The search covers 12 crystals with the zinc-blende structure and stops at one whose minimum direct gap is 1.57 eV, within 0.10 eV. Calculations use WC in FLEUR MaX-R8.1, one candidate per run. These calculations start from structures relaxed with another method, r2SCAN.

The known mean atomic mass of the candidates is as follows.

```json
[
  {"candidate": "GaAs", "mean atomic mass (u)": 72.32},
  {"candidate": "CdSe", "mean atomic mass (u)": 95.69},
  {"candidate": "GeC", "mean atomic mass (u)": 42.32},
  {"candidate": "SiGe", "mean atomic mass (u)": 50.36},
  {"candidate": "GaN", "mean atomic mass (u)": 41.87},
  {"candidate": "ZnS", "mean atomic mass (u)": 48.72},
  {"candidate": "SnC", "mean atomic mass (u)": 65.36},
  {"candidate": "AlN", "mean atomic mass (u)": 20.49},
  {"candidate": "AlP", "mean atomic mass (u)": 28.98},
  {"candidate": "BeS", "mean atomic mass (u)": 20.54},
  {"candidate": "BSb", "mean atomic mass (u)": 66.28},
  {"candidate": "ZnSe", "mean atomic mass (u)": 72.18}
]
```

The choice of candidate follows a trend from earlier results for crystals with the zinc-blende structure: where the mean atomic mass is higher, the minimum direct gap is mostly smaller.

The first run, for AlN, yields a minimum direct gap of 4.14 eV.

Since the value is above the target, a crystal with a higher mean atomic mass is chosen next. This is SiGe, at 50.36 u, and it gives 1.58 eV.

With this value inside the tolerance, the crystal is the one sought, and the workflow finishes after two runs.